Locating a prescribed volume per atom within crystals that contain tungsten

This search runs through 13 crystals that contain tungsten one at a time, calculating the volume per atom with PET-OMat-S in UPET, until one gives 10.8 Å³ within 0.3 Å³. Known beforehand for all candidates is the mean atomic mass, given here:

```
candidate          mean atomic mass (u)
RuW (Imma)                          142
WC2 (P6_222)                         69
AlW (Cmme)                          105
NiW3 (Cu3Au type)                   153
AgIrW2 (Pmm2)                       167
W3MoSi7Ge (Pm)                       76
TaNbCo9W (R3m)                       82
TiCo6W (P4/mmm)                      73
Al5RhWMo (P4/mmm)                    65
Cr3W2N5 (P-6m2)                      59
Hf3W3Mo2N8 (Pm)                      87
Co5RhW2 (Amm2)                       96
HfW4C5 (R-3m)                        97
```

For crystals that contain tungsten, earlier results link a higher mean atomic mass to a larger volume per atom in most cases. Candidates are chosen with this in mind.

The calculation for WC2 comes first and yields 8.9 Å³. Too low. A crystal with a higher mean atomic mass is chosen, Co5RhW2 (96 u), and gives 12.1 Å³. Fitting a straight line to the last two points places the target near a mean atomic mass of 85 u. Hf3W3Mo2N8, with 87 u, is nearest among those left and yields 10.8 Å³. With this result inside the tolerance, the crystal is identified and the search is complete after three runs.